At what share of B replaced by Al does the mean nearest-neighbour distance of BP (zinc blende) reach 1.97 Å, within 0.02 Å? Calculations with PBEsol in SIESTA 5.4.2 were used to find out. Calculations are available only at the following settings: 0, 33.3, 66.7 and 100 %.

A first calculation at 66.7 % yields 2.13 Å. Too high so far, and one point is not enough to choose a direction. The second run, at 100 %, gives 2.38 Å. From the last two runs, a linear estimate places the target at about 45 %. At 33.3 %, the closest available setting, the result is 2.05 Å. That moved toward the target without reaching it. Going further, to 0 %, gives 1.97 Å. The search is finished: the result lies within the tolerance, reached in four runs.